We seek, among 16 crystals that contain palladium, a crystal whose maximum atomic spin moment is 2.760 μB to within 0.100 μB. Each candidate is calculated in turn using WC in FLEUR. All structures had been relaxed with PBEsol before these calculations were made. Values of density of states near the Fermi level for the candidates, known from earlier calculations, are given in the table.

| candidate | structure | DOS within 0.2 eV of the Fermi level (states/eV per atom) |
|---|---|---|
| FePd | P4/mmm | 0.64 |
| Ni3Pd | Cu3Au type | 1.61 |
| Fe2CoPd | Pmmm | 1.02 |
| Ni3Pd | C2/m | 1.56 |
| PdRuSi | P-62m | 0.90 |
| Co2Ni3Pd | P3m1 | 1.21 |
| MnPd | P4/mmm | 0.44 |
| Fe2PdRu | P4/mmm | 1.57 |
| FePd3 | C2/m | 0.93 |
| FeNiPd | Imm2 | 0.72 |
| MnFe2Pd5Pt2 | P4mm | 1.00 |
| Co2Pd | Immm | 1.10 |
| CoNi2Pd3 | Amm2 | 1.46 |
| FePd3 | R-3m | 0.97 |
| MnCo2Pd5 | Cmmm | 0.94 |
| MnFePdPt | Pmm2 | 0.87 |

Among crystals that contain palladium, a higher density of states near the Fermi level mostly goes with a smaller maximum atomic spin moment, according to earlier results. The search uses this rule.

A first calculation, for Ni3Pd (Cu3Au type), yields a maximum atomic spin moment of 0.729 μB. The result falls short of the target. We therefore choose MnFe2Pd5Pt2, whose density of states near the Fermi level is lower (1.00 states/eV per atom), and obtain 3.653 μB. From the last two results, a linear estimate gives a density of states near the Fermi level of roughly 1.19 states/eV per atom. Among the candidates left, Co2Ni3Pd is nearest with 1.21 states/eV per atom. The result is 1.800 μB. A straight line through the last two results puts the target at a density of states near the Fermi level of about 1.10 states/eV per atom. Of the remaining candidates, Co2Pd comes nearest (1.10 states/eV per atom). It gives 1.784 μB. Co2Pd does not follow the expected trend, and its result lies further from the target. Factors other than the density of states near the Fermi level play a part. We continue. With the result too low, we chose Fe2CoPd, whose density of states near the Fermi level of 1.02 states/eV per atom was lower. Its calculation gave 2.728 μB. The result meets the target of 2.760 μB, so this is the crystal that was looked for.